**Locating the biaxial strain in its plane that yields a desired minimum direct gap for HfS3 (single layer)**

The aim is a minimum direct gap of 2.11 eV (tolerance 0.01 eV) for HfS3 (single layer), to be reached by varying the biaxial strain in its plane. Calculations use HSE06 in VASP 6.6.1. The crystal structures were relaxed beforehand with r2SCAN. Calculations are available only at 0, +0.8, +1.6 and +2.4 %.

We start at 0 % and obtain 2.00 eV.

The opening run at the edge of the range produced a value that is too low. With one side excluded, the search continues at +1.6 %, which yields 2.07 eV.

A linear estimate from the last two points places the target near +2.51 %. We run the closest setting, +2.4 %, and obtain 2.10 eV.

This value falls inside the tolerance, which concludes the search.